The question addressed here is which of 11 crystals that contain calcium has a band gap of 3.688 eV, within 0.100 eV. The band gap is calculated with HSE03 in the unnamed plane-wave code, one candidate at a time. The calculations were performed on structures relaxed beforehand with r2SCAN.

Prior to the search, the mean atomic mass of each candidate is known. These values are given below.

| candidate | mean atomic mass (u) |
|---|---|
| Sr2CaHf3O9 (P4/mmm) | 60 |
| Sr2CaRu3O9 (P4/mmm) | 44 |
| CaZnO2 (R-3m) | 34 |
| BaCaHf2O6 (Fm-3m) | 63 |
| CaCo2Si4O12 (C2) | 24 |
| BaCaZr2O6 (Fm-3m) | 46 |
| CaZnO2 (R3m) | 34 |
| CaMgSe2 (C2/m) | 56 |
| SrCaTi2O6 (Cmmm) | 32 |
| Ca3MgSe4 (Imm2) | 58 |
| Ca2ZrHfO6 (P4/mmm) | 45 |

In earlier results for crystals that contain calcium, the mean atomic mass and the band gap mostly rise together: a higher mean atomic mass goes with a larger band gap. This is used to select candidates.

A first calculation for CaCo2Si4O12 yields 2.464 eV. This is too low, so a crystal with a higher mean atomic mass is taken next: CaZnO2 (R-3m), whose mean atomic mass is 34 u. It gives 3.701 eV. The search is complete, since this crystal meets the target, 3.688 eV.